Finding the strain along [100] under uniaxial stress that gives HfNb5N6 (C2/m) a chosen volume per atom

Calculations with SevenNet-0 in SevenNet are used to find the strain along [100] under uniaxial stress at which HfNb5N6 (C2/m) has a volume per atom of 11.102 Å³. A deviation of up to 0.004 Å³ is accepted. The available settings are -1.5, -0.75, 0, +0.75 and +1.5 %, and no others can be run.

Starting at −1.5 %, the calculation gives 11.059 Å³.

So far the result is too low. It is known that stretching a crystal usually gives it more volume. This points to −0.75 % as the next setting, which gives 11.081 Å³.

Drawing a straight line through the last two results puts the target near −0.03 %. The next run is at 0 %, the nearest setting available, and gives 11.101 Å³.

That lies within the tolerance around the target of 11.102 Å³. The search stops here.

Below is a summary of all the runs, kept in the order in which they were done.

```
strain (%)  volume per atom (Å³)
−1.5                      11.059
−0.75                     11.081
0                         11.101
```